**Finding the wanted formation energy among crystals that contain tellurium**

The task is to find, among 11 crystals that contain tellurium, a crystal with a formation energy of -0.691 eV/atom, to within 0.020 eV/atom. Each candidate is calculated separately with PET-MAD-S 1.6+D3(BJ) in UPET.

Previous calculations provide the mean nearest-neighbour distance of each candidate. The table lists them.

```
candidate           mean nearest-neighbour distance (Å)
MgZnCd2Te4 (I-4)                                  2.700
Bi5SbTe9 (Cm)                                     3.061
Sb4Te2Se3S (Cm)                                   2.791
BaAuTeF (P4/nmm)                                  2.767
Bi4Sb4Te5Se6S (Pm)                                2.924
Mo2TeSe2S (P2_1/m)                                2.491
W2TeSe3 (C2/m)                                    2.555
Mg3Cd3Te5S (P31m)                                 2.671
InTe (R3m)                                        2.816
In4TeS3 (Pm)                                      2.572
W2Mo2Te5S3 (Pm)                                   2.532
```

The search is guided by earlier results for crystals that contain tellurium: where the mean nearest-neighbour distance is larger, the formation energy is mostly higher too. The search begins with In4TeS3, which gives -0.648 eV/atom. The result exceeds the target. We pick a crystal with a smaller mean nearest-neighbour distance, W2Mo2Te5S3 at 2.532 Å, and obtain -0.469 eV/atom. The result for W2Mo2Te5S3 moved away from the target, against the rule of thumb. The mean nearest-neighbour distance is therefore not all that counts, and the search goes on. Since the value is above the target, the next choice is Mo2TeSe2S, whose mean nearest-neighbour distance is smaller at 2.491 Å. The result is -0.706 eV/atom. This is the crystal the search was looking for.